The search determines the share of Cl replaced by Br at which the lattice parameter c of Cs2AgAuCl6 (I4/mmm) reaches 10.9949 Å to within 0.0200 Å, using PBEsol calculations in VASP 6.6.1. Results are available solely for 0, 33.3, 50, 83.3 and 100 %.

At 83.3 % the result is 11.3918 Å.

As the value is too high and the trend unknown, a second run at 33.3 % yields 11.0422 Å.

The last step went the right way but not far enough, so 0 % is next, giving 10.9856 Å.

This is within the tolerance of the target, and the search ends.

The runs described above are listed below in the order performed.

| share replaced (%) | c (Å) |
|---|---|
| 83.3 | 11.3918 |
| 33.3 | 11.0422 |
| 0 | 10.9856 |